### How the biaxial strain in the (001) plane changes the mean nearest-neighbour distance of ZnS (zinc blende)

The target is a mean nearest-neighbour distance of 2.3257 Å for ZnS (zinc blende). A deviation of up to 0.0010 Å is acceptable. We change the biaxial strain in the (001) plane and calculate with PET-OMat-S+D3(BJ) in UPET 0.3.1. Keep in mind that only a few settings are available. They are -2.4, -1.2, 0, +1.2 and +2.4 %.

Let us start with 0 %. The result is 2.3294 Å.

The current value is too high. Here the physics helps, since stretching a crystal usually moves its atoms apart. The next setting is therefore -2.4 %. It gives 2.3148 Å.

One result is above the target and one is below. They come from -2.4 % and 0 %. So we run at -1.2 %, between them, and obtain 2.3221 Å.

Look at -1.2 % and 0 %. No other setting lies between them. The target of 2.3257 Å falls between their results. But both results miss the tolerance. So the search ends with -1.2 % as the closest, at 2.3221 Å. Drawing a straight line between the two results gives about -0.6 %.